**Finding the biaxial strain in the (110) plane that gives Li2S (antifluorite) its target minimum direct gap**

The question for Li2S (antifluorite) is at which biaxial strain in the (110) plane its minimum direct gap reaches 3.75 eV, within 0.02 eV. We answer it with PBEsol calculations in GPAW 26.7.0. The choice is restricted to the settings we can actually run, which are -1.5, 0, +1.5 and +3 %.

At -1.5 %, the first result is 4.18 eV. Run one was already at the end of the range, and the value was too high. That leaves one direction to go, so the next run used +1.5 %. Result: 3.93 eV. The straight line through the two most recent runs hits the target around +3.7 %. At +3 %, the nearest available setting, we get 3.74 eV. That result is within the tolerance, which wraps up the search after three runs.